### Crystals that contain cadmium: looking for a given band gap

We are looking for a crystal among 13 crystals that contain cadmium whose band gap is 0.9 eV, give or take 0.1 eV. Each candidate is calculated separately with SCAN in VASP. The geometries come from an earlier relaxation with PBEsol. Each candidate comes with a known mean atomic mass, listed below.

```
candidate	mean atomic mass (u)
MnCdSeS (Cm)	70
CdNiTe2 (Cm)	107
MgZnCd2O4 (P3m1)	47
GaCd2AgS4 (Pmn2_1)	66
RbCd2AsSe (I-4m2)	93
Zn3Cd2SeS4 (R3m)	63
ZnCd3Se4 (P3m1)	90
Cd4AuRh (I422)	125
Cd4HgS5 (Cm)	81
CdSnSeS (R3m)	86
Na4ZnCdS4 (I222)	40
Mg2ZnCdO4 (P3m1)	36
Ga2CdTe4 (I-4)	109
```

For crystals that contain cadmium, earlier results suggest that the mean atomic mass and the band gap move in opposite directions: a higher mean atomic mass mostly means a smaller band gap. The choice of candidate follows this rule.

The search begins with GaCd2AgS4. Its band gap is 1.5 eV.

Since the result is too high, the next candidate should have a higher mean atomic mass. We take CdSnSeS (86 u) and get 0.2 eV.

From a straight line through the last two results, the target should sit at a mean atomic mass of about 75 u. MnCdSeS, with 70 u, is the nearest remaining candidate and gives 0.9 eV.

This crystal meets the target of 0.9 eV within the tolerance, so we stop after three runs.